This section searches 8 phosphorus-doped crystals for a substitution energy of 1.614 eV, with a tolerance of 0.200 eV. The substitution energy of each candidate is computed in turn with MACE 0.3.16 at the MACE-MPA-0 level.

Earlier calculations provide the change in volume per atom for all candidates, as listed below.

| candidate | crystal structure | defect | change in volume (%) |
|---|---|---|---|
| Pb4SeS3 | R-3m | P-doped, cell of 32 atoms | -0.1 |
| CuS | P6_3/mmc | P-doped, cell of 36 atoms | -0.1 |
| ZnGa2O4 | spinel | P-doped, cell of 28 atoms | 4.1 |
| Nb4CN2 | I-4m2 | P-doped, cell of 35 atoms | 2.1 |
| Hf4C3N | R-3m | P-doped, cell of 32 atoms | 2.2 |
| Ca2SnO4 | Pbam | P-doped, cell of 28 atoms | 5.2 |
| La2CuO4 | I4/mmm | P-doped, cell of 35 atoms | 2.2 |
| TiAs | P6_3/mmc | P-doped, cell of 32 atoms | -0.7 |

Among phosphorus-doped crystals, a larger change in volume per atom has mostly gone together with a higher substitution energy in earlier results, and the choice was made accordingly.

For the first candidate, P-doped ZnGa2O4, the result is 5.520 eV. Too high a value calls for a smaller change in volume per atom. The next candidate, P-doped Pb4SeS3 with -0.1 %, gives 1.587 eV. The result matches the target of 1.614 eV, so this is the crystal sought. The search took two runs.